For Li2HfMoO6 (R3), the task is to locate the biaxial strain in the (0001) plane that gives a mean nearest-neighbour distance of 1.9477 Å, with a tolerance of 0.0010 Å. The runs are done with PET-OMat-S in UPET. The calculations can only be run at the following settings: -1.6, -0.8, 0, +0.8 and +1.6 %.

We start at 0 % and obtain 1.9588 Å.

As stretching a crystal usually moves its atoms apart, and the present value is too high, the search moves towards -1.6 %. With this setting we obtain 1.9479 Å.

This agrees with the target within the tolerance, which concludes the search.